**Candidates among crystals of space group Pm-3m with a prescribed bulk modulus**

We sought, among 8 crystals of space group Pm-3m, one with a bulk modulus of 56.9 GPa, within 2.0 GPa. The bulk modulus was calculated for one candidate at a time, using LDA in CP2K.

As a starting point, the following table gives the mean nearest-neighbour distance of each candidate from earlier calculations.

| candidate | mean nearest-neighbour distance (Å) |
|---|---|
| Se | 2.77 |
| CdSn3S4 | 2.81 |
| Al4Sb3As | 2.78 |
| Ti3CdC | 2.25 |
| Sn3PbSe4 | 2.96 |
| Al4SbAs3 | 2.67 |
| Al4AsP3 | 2.53 |
| Ca3AsBr3 | 2.90 |

The choice of the next candidate was based on earlier results for crystals of space group Pm-3m, in which a larger mean nearest-neighbour distance mostly accompanies a lower bulk modulus.

Starting with Al4Sb3As, we obtain a bulk modulus of 73.8 GPa. With the value above the target, we turned to Ca3AsBr3, whose mean nearest-neighbour distance is larger at 2.90 Å, giving 41.7 GPa. Following the linear estimate of about 2.84 Å for the mean nearest-neighbour distance, the next candidate was CdSn3S4 (2.81 Å), which yields 68.5 GPa. With the results in hand and the search rule applied, the wanted crystal is expected to have a mean nearest-neighbour distance between 2.81 Å and 2.90 Å. Among the candidates not yet tried, none lies in that range, and the search therefore ends here. The closest value was found for CdSn3S4, namely 68.5 GPa.